I look for a longitudinal speed of sound of 5.4 km/s, within 0.2 km/s, among 12 crystals of three elements. Each candidate is calculated separately with SevenNet-0 in SevenNet. Earlier calculations give the volume per atom of each candidate:

```json
[
  {"candidate": "KSbO2", "structure": "R-3m", "volume per atom (Å³)": 17.0},
  {"candidate": "GaIn4As5", "structure": "Imm2", "volume per atom (Å³)": 28.4},
  {"candidate": "FeCoF4", "structure": "Cmmm", "volume per atom (Å³)": 12.5},
  {"candidate": "Ni2CuPt12", "structure": "I4/m", "volume per atom (Å³)": 14.9},
  {"candidate": "Nb6CN2", "structure": "P-31m", "volume per atom (Å³)": 14.0},
  {"candidate": "HfFeIr6", "structure": "Fm-3m", "volume per atom (Å³)": 14.8},
  {"candidate": "Ni2BiSb", "structure": "P-6m2", "volume per atom (Å³)": 18.6},
  {"candidate": "Co2RhIr", "structure": "R-3m", "volume per atom (Å³)": 12.6},
  {"candidate": "Sc3GaN4", "structure": "R-3m", "volume per atom (Å³)": 11.0},
  {"candidate": "MnCo3B4", "structure": "Pm", "volume per atom (Å³)": 7.9},
  {"candidate": "Hf2TiO6", "structure": "Immm", "volume per atom (Å³)": 10.4},
  {"candidate": "SnPb2O6", "structure": "C2/m", "volume per atom (Å³)": 13.6}
]
```

I rely on a trend seen in earlier results for crystals of three elements: a larger volume per atom usually means a lower longitudinal speed of sound. First candidate: KSbO2. Result: 4.4 km/s. Too low a result was obtained, and the next candidate, SnPb2O6, was picked for its smaller volume per atom of 13.6 Å³. Its result is 3.8 km/s. SnPb2O6 went the wrong way, contrary to the rule of thumb. The volume per atom does not decide everything. The search goes on. Since the value is too low, the search moves to a smaller volume per atom: MnCo3B4 (7.9 Å³), giving 7.6 km/s. A linear estimate gives a volume per atom of about 11.2 Å³. Among the remaining candidates, Sc3GaN4 is closest with 11.0 Å³. It gives 8.4 km/s. The rule of thumb fails for Sc3GaN4: its result moved away from the target. The volume per atom alone is not enough. I continue. With the result too high, the search moves to Co2RhIr, whose volume per atom of 12.6 Å³ is larger, and obtains 5.0 km/s. Linear estimate: the target lies near a volume per atom of 12.4 Å³. The closest remaining candidate is FeCoF4 (12.5 Å³), which gives 5.5 km/s. This crystal meets the target. Done after six runs.